The density of LuScBr2O2 (P4mm) as a function of biaxial strain in the (001) plane

We want to find the biaxial strain in the (001) plane at which the density of LuScBr2O2 (P4mm) comes to 6.31 g/cm³, to within 0.01 g/cm³, and use PBE+D3(BJ) calculations in VASP for this purpose. We cannot choose the setting freely, because runs are possible only at -3.6, -2.4, -1.2 and 0 %.

The search begins at 0 %, where the value is 6.14 g/cm³. As stretching a crystal usually lowers its density, and the present value is too low, the search moves towards -1.2 %. With this setting we obtain 6.22 g/cm³. Drawing a straight line through the last two results, we expect the target near -2.5 %. We run the closest available setting, -2.4 %, and obtain 6.32 g/cm³. The result therefore meets the target of 6.31 g/cm³ within the tolerance, and we end the search.